Calculations with PBEsol in the unnamed plane-wave code are used to track down the strain along [111] under uniaxial stress at which the mean nearest-neighbour distance of MgSe (rock salt) comes to 2.711 Å, allowing a margin of 0.001 Å. Runs are available at -4.5, -3, -1.5 and 0 % and at no other settings.

A first calculation at 0 % yields 2.725 Å.

It is known that stretching a crystal usually moves its atoms apart. Since the value found so far is too high, the search shifts accordingly to -3 %, where the result is 2.711 Å. That is within the tolerance, so the search ends there, after two runs.